Pressure as a handle on the mean nearest-neighbour distance of Zn2TeS (P3m1)

The question here is which pressure brings the mean nearest-neighbour distance of Zn2TeS (P3m1) to 2.369 Å, with a tolerance of 0.001 Å. The runs were done with LDA in SIESTA. Runs are possible only at the following settings: 0, 0.5, 1 and 2 GPa.

The first run, at 1 GPa, gives 2.360 Å. The value so far is too low. Since pressure usually brings the atoms closer together, the next run uses 0.5 GPa, which gives 2.365 Å. A linear estimate from the last two runs puts the target near 0.10 GPa. We run at 0 GPa, the closest setting available, and get 2.369 Å. That is close enough to the target of 2.369 Å, and the search stops.